At which biaxial strain in the (11-20) plane does the strain normal to the plane of Ir (hcp) come to 1.27 %, within 0.20 %? Calculations with PBE in Quantum ESPRESSO 7.5 answer this. The set of permitted settings is -3, -1.5, +1.5 and +3 %. Runs outside this set are not possible.

Run 1 at +3 %: -1.81 %.

The current value is too low. Since a crystal that is stretched in a plane usually gets thinner across it, the next run uses -1.5 %. It gives 1.21 %. The result meets the target of 1.27 % within tolerance. The search ends after two runs.